This search identifies, among 10 crystals that contain tin, a crystal whose band gap equals 0.305 eV within 0.050 eV, calculating one candidate at a time (LDA, SIESTA). Before these calculations, each structure was relaxed with PBEsol.

For guidance, the mean atomic mass of each candidate is listed:

| candidate | mean atomic mass (u) |
|---|---|
| NbSnPb2O6 (P4/mmm) | 72 |
| Ba3HfSn2O9 (P4/mmm) | 65 |
| HfSnO4 (Pmmm) | 60 |
| Si5Sn (Imm2) | 43 |
| MnRh2Sn (Heusler) | 95 |
| BaSrCa2Sn2 (Pmn2_1) | 90 |
| ZnAu2SnSe4 (Ama2) | 112 |
| CdSnPbSe3 (I4mm) | 113 |
| CuAg2Sn (Pmn2_1) | 99 |
| HfGe2SnO8 (P2/m) | 48 |

The choice is guided by earlier results for crystals that contain tin: those with a higher mean atomic mass mostly have a smaller band gap.

First, CdSnPbSe3 is calculated: 0.000 eV. This is too low, so a crystal with a lower mean atomic mass follows: MnRh2Sn (95 u), giving 0.000 eV. Too low. A lower mean atomic mass is needed, so BaSrCa2Sn2 (mean atomic mass 90 u) is calculated, giving 0.274 eV. This is the crystal sought, found after three runs.